Looking for a target work function among films that contain sulfur

Out of 12 films that contain sulfur, we want the one with a work function of 5.244 eV, give or take 0.060 eV. Each candidate gets its own PBE run in the unnamed plane-wave code.

The table below shows the mean nearest-neighbour distance for each candidate. We have these from earlier calculations.

```
candidate       crystal structure                   film  mean nearest-neighbour distance (Å)
Nb4PC2S(11-20)              P-6m2                  5.0 Å                               2.2379
YbS(001)                rock salt                 14.1 Å                               2.7572
Cd3TeS2(11-20)              P-3m1                  6.0 Å                               2.7540
GaMo4S8(001)                F-43m                 14.7 Å                               2.3291
Ti3Se2S(001)                    –  9 Å, S at the surface                               2.5094
ZnCu2PbS4(100)                I-4                 13.9 Å                               2.3105
TiS(10-10)              NiAs type                  5.6 Å                               2.4232
TaPbS2(11-20)            P6_3/mmc                  8.4 Å                               2.5473
ReMoTe2S2(110)               Imm2                 15.3 Å                               2.4852
Ir2SO3(100)                     –  9 Å, S at the surface                               2.0138
Ti2SeS(100)                  Imm2                  5.0 Å                               2.4738
CuAsS(010)                   Pnma                  3.8 Å                               2.2266
```

For films that contain sulfur, a larger mean nearest-neighbour distance mostly goes with a smaller work function. That is what earlier results show. So it guides our choice. Let's begin with TaPbS2(11-20). We get 3.961 eV. That's below the target. We go for a smaller mean nearest-neighbour distance: CuAsS(010), with 2.2266 Å. Result: 4.992 eV. The value is too low, so we move to a smaller mean nearest-neighbour distance. We take Ir2SO3(100) (2.0138 Å) and get 5.357 eV. That was three runs in total. Put the results next to the search rule and we get a window for the mean nearest-neighbour distance, from 2.0138 Å to 2.2266 Å. None of the untried crystals fits in that window. The nearest value we saw was for Ir2SO3(100): 5.357 eV.